Selecting by change in volume per atom among point defects in crystals that contain oxygen

My question here is which of 9 point defects in crystals that contain oxygen reaches a change in volume per atom of 2.38 %, with a tolerance of 0.10 %. I answered it by calculating candidates one after another with PBEsol in the unnamed plane-wave code.

The table below gives the distance to the site's neighbours for each candidate, as obtained in earlier calculations.

```
candidate  crystal structure                      defect  mean distance to neighbours (Å)
LaAlO3                  R-3c                     7.14% P                             1.73
TiO2                I4_1/amd   H-doped, cell of 30 atoms                             2.04
In2O3                   R-3c  As-doped, cell of 30 atoms                             2.16
YAlGaInO6                 R3  Mg-doped, cell of 40 atoms                             2.16
Ba2Nb5O9              P4/mmm   F-doped, cell of 32 atoms                             2.21
SnO2                    Pbcn                    12.5% Mn                             1.93
MnInO3              P6_3/mmc  Cd-doped, cell of 30 atoms                             2.18
Hf3TiO8                P-43m  Sb-doped, cell of 48 atoms                             2.02
MgZnO2                  P3m1  In-doped, cell of 36 atoms                             2.09
```

For point defects in crystals that contain oxygen, previous results indicate that the change in volume per atom is mostly larger when the distance to the site's neighbours is larger. This tells me which candidate to take next. I began with Sb-doped Hf3TiO8, for which the change in volume per atom comes out as 1.30 %. Since the value falls short of the target, the next candidate should have a larger distance to the site's neighbours. I chose In-doped MgZnO2 (2.09 Å) and obtained 2.44 %. I stop here, since this crystal meets the target of 2.38 %.